Calculations with PBEsol in VASP 6.6.1 were used to locate the pressure at which the volume per atom of CoCuAgSn (F-43m) came to 13.96 Å³, within 0.04 Å³. Only the settings 0, 2.5, 5, 7.5 and 10 GPa were available for the calculations.

A first calculation was performed at 0 GPa and yielded 14.68 Å³. Because pressure lowers the volume per atom and the last result was too high, the search proceeded to 2.5 GPa. This run gave 14.43 Å³. A linear estimate based on the last two runs gave about 7.2 GPa, and the next calculation was made at the nearest setting, 7.5 GPa. It gave 13.98 Å³. The target of 13.96 Å³ was thus met within the tolerance, and no further runs were made.